The question here is at which strain along [001] under uniaxial stress the uniaxial stress of SiGeSn2O8 (Cmmm) reaches 6.832 GPa, within 0.700 GPa. We answer it with MACE-MPA-0 calculations in MACE 0.3.16. The available settings for this search are -2.4, -1.2, +1.2 and +2.4 %, so the answer has to be taken from these alone.

We begin at -1.2 %, which yields -3.761 GPa. With the value too low, the choice of the next setting follows from the fact that more stretching needs more tensile stress. Accordingly, +1.2 % is tried next, and it yields 3.447 GPa. Based on a linear estimate through the last two runs, the target should lie at about +2.3 %. At +2.4 %, the nearest available setting, the result is 6.689 GPa. Since this matches the target of 6.832 GPa within the tolerance, no further runs are needed.